# Determination of the biaxial strain in the (001) plane at which Al2Ga2InAs5 (Cm) attains a target minimum direct gap

The biaxial strain in the (001) plane at which the minimum direct gap of Al2Ga2InAs5 (Cm) reaches 1.21 eV, within 0.02 eV, was sought by calculations at the r2SCAN level with VASP 6.6.1. The accessible settings are restricted to -2, -1, 0, +1 and +2 %, and no runs are possible at any other value.

Initially, 0 % was used, and 1.28 eV was obtained. The first value lies above the target. To establish which way to proceed, a second run was carried out at -1 %. The result was 1.33 eV. A linear estimate from the two most recent runs gives about +1.4 %. Since +1 % is the nearest available setting, it was used. The result was 1.22 eV. The tolerance is met, and the search is concluded with three runs in total.

The following table lists every run in the sequence in which it was carried out.

| strain (%) | minimum direct gap (eV) |
|---|---|
| 0 | 1.28 |
| -1 | 1.33 |
| 1 | 1.22 |